HgSiO3 (C2/m): adjusting pressure to reach a prescribed mean nearest-neighbour distance

The question addressed is which pressure brings the mean nearest-neighbour distance of HgSiO3 (C2/m) to 1.8416 Å, within 0.0008 Å. Answers are obtained from PBE calculations carried out in GPAW. Calculations are available only at the following settings: 0, 2, 4 and 6 GPa.

At 6 GPa, the initial calculation yields 1.8320 Å. So far the value is too low. It is known that pressure usually brings the atoms closer together. The search therefore moves to 2 GPa, and the result is 1.8418 Å. This value satisfies the tolerance, and the search therefore ends. An interpolation between runs places the exact value of 1.8416 Å at approximately 2.08 GPa.